Our question: which of 11 crystals of space group Cm has a band gap of 2.226 eV, within 0.100 eV? We calculate the band gap for one candidate at a time, with HSE06 in VASP. The structures used here were not relaxed with the same method. They had been relaxed with PBEsol first. Below is the known mean atomic mass of each candidate.

```
candidate    mean atomic mass (u)
Sc2GaIn3N6                     49
Y2ZrHfO7                       51
In6PN5                         66
Si4GeSn                        51
Mg2ZnCdTe4                     92
MgZn4O5                        37
AlGa3In2P6                     54
Ge2BiSb3Te8                   124
Li2GeSe3                       54
In3Ag3Te5Se                   115
Si2Sn                          58
```

Here a rule from crystals of space group Cm helps. As the mean atomic mass goes up, the band gap mostly goes down in these crystals. We choose accordingly.

1. First up: Si2Sn. We get a band gap of 0.742 eV.
2. Since the value is too low, a crystal with a lower mean atomic mass is chosen next. This is MgZn4O5, with 37 u, and it gives 2.824 eV.
3. Fit a straight line to the last two points. The target falls at a mean atomic mass of roughly 43 u. We pick Sc2GaIn3N6 (49 u), the nearest one left. We get 2.219 eV.

This crystal meets the target, 2.226 eV, and we stop after three runs.